To find a crystal among 14 crystals of the CsCl type whose Young's modulus is 50 GPa, within 9 GPa, we run PBEsol calculations in VASP for one candidate at a time. For each candidate the mean nearest-neighbour distance is already known from earlier calculations. These values are collected below.

| candidate | mean nearest-neighbour distance (Å) |
|---|---|
| OsSi | 2.54 |
| NaHg | 3.16 |
| GdCu | 2.98 |
| FeRu | 2.52 |
| GdCd | 3.22 |
| MnAu | 2.72 |
| SrTl | 3.48 |
| TiRe | 2.67 |
| VW | 2.64 |
| LaCd | 3.34 |
| NiB | 2.16 |
| ScPd | 2.83 |
| ScAl | 2.90 |
| TiCo | 2.54 |

Since earlier results for crystals of the CsCl type show that a larger mean nearest-neighbour distance mostly goes with a lower Young's modulus, this trend serves as a guide in the search.

Starting with NiB, we obtain 228 GPa. Since the result is too high, we move to ScPd, whose mean nearest-neighbour distance of 2.83 Å is larger. Its result is 114 GPa. A straight line through the last two results puts the target at a mean nearest-neighbour distance of about 3.21 Å. Of the remaining candidates, GdCd comes nearest with 3.22 Å, and it gives 60 GPa. The last two results, taken along a straight line, point to a mean nearest-neighbour distance of about 3.29 Å. Among those left, LaCd with 3.34 Å is nearest, and it gives 50 GPa. It matches the target of 50 GPa, and the search stops with this crystal.